Which of 11 crystals of four elements has a minimum direct gap of 1.71 eV, within 0.07 eV? The minimum direct gap is calculated for one candidate at a time with PBE in SIESTA. Known formation energies from earlier calculations, one per candidate:

| candidate | formation energy (eV/atom) |
|---|---|
| MgCd3SeS3 (Pm) | −0.8477 |
| SrCaSn2O6 (P4/mmm) | −2.0601 |
| SrCaTi2O6 (I-42m) | −3.2699 |
| Al3GaSb3As (Cm) | −0.2336 |
| YSc6InN8 (C2/m) | −1.7971 |
| Al3Ga2As3P2 (R3m) | −0.4773 |
| KScZr2O6 (Amm2) | −3.0989 |
| Mg3Pb2SeS4 (Imm2) | −0.9841 |
| La2ZnNiO6 (R-3) | −2.2960 |
| ZnAlGaO4 (R3m) | −2.0235 |
| ZrHf2SiO8 (P-4m2) | −2.9794 |

Earlier results for crystals of four elements show that those with a higher formation energy mostly have a smaller minimum direct gap. This guides the choice.

The first calculation, for KScZr2O6, gives a minimum direct gap of 3.62 eV.

To bring the value down, the next choice has a higher formation energy: MgCd3SeS3, with −0.8477 eV/atom, giving 1.35 eV.

A linear estimate from the last two results places the target near a formation energy of −1.2047 eV/atom. The closest candidate left is Mg3Pb2SeS4, at −0.9841 eV/atom, which yields 1.39 eV.

Since the value falls short of the target, we pick YSc6InN8, with a lower formation energy of −1.7971 eV/atom. Its result is 0.41 eV.

Contrary to what its formation energy suggests, the value for YSc6InN8 moved away from the target. Factors other than the formation energy matter, and the search goes on. To raise the value, the next choice has a lower formation energy: ZrHf2SiO8, with −2.9794 eV/atom, giving 1.67 eV.

This crystal is the match, and the search concludes.